### Finding the pressure that gives Zr3PbO4F6 (Fm-3m) a chosen density

For Zr3PbO4F6 (Fm-3m), the question is which pressure brings the density to 6.92 g/cm³ within 0.03 g/cm³. Calculations with PET-OMAD-S in UPET 0.3.1 were used to find out. In practice, runs were possible at the following settings and no others: 0, 4, 8, 12 and 16 GPa.

A first run was made at 0 GPa, and the result is 6.77 g/cm³. It is known that pressure raises the density. As the result up to this point was too low, this pointed towards 4 GPa, which gave 6.92 g/cm³. Since this is within the tolerance, the search stopped at this point, having taken two runs.